**Finding the biaxial strain in the (0001) plane that gives Zn2TeSe (R3m) a target volume per atom**

For Zn2TeSe (R3m), the biaxial strain in the (0001) plane is sought at which the volume per atom comes to 25.37 Å³ (within 0.07 Å³). Calculations with Stillinger-Weber in LAMMPS 22 Jul 2025 were used for this. The available settings are limited to -2.4, -1.2, 0, +1.2 and +2.4 %.

At 0 %, a value of 25.58 Å³ is obtained.

The value so far is too high. Since stretching a crystal usually gives it more volume, the next run uses -1.2 %, which gives 25.24 Å³.

No setting was found that meets the tolerance. The target of 25.37 Å³ lies between the results for the neighbouring settings -1.2 % and 0 %, but neither result falls within tolerance. The closest is -1.2 %, with 25.24 Å³. A straight line between the two results reaches the target at about -0.7 %.